At which strain along [001] under uniaxial stress does the volume per atom of InPtSn (half-Heusler) reach 22.39 Å³, within 0.01 Å³? We answer this with calculations using PBEsol in SIESTA. Runs are available at 0, +1.2, +2.4 and +3.6 % and at no other settings.

We start at 0 % and get 22.24 Å³. A value that is too low can be corrected with some basic physics: stretching a crystal usually gives it more volume. So we move to +2.4 %. This gives 22.39 Å³. This lies within the tolerance, so we are done.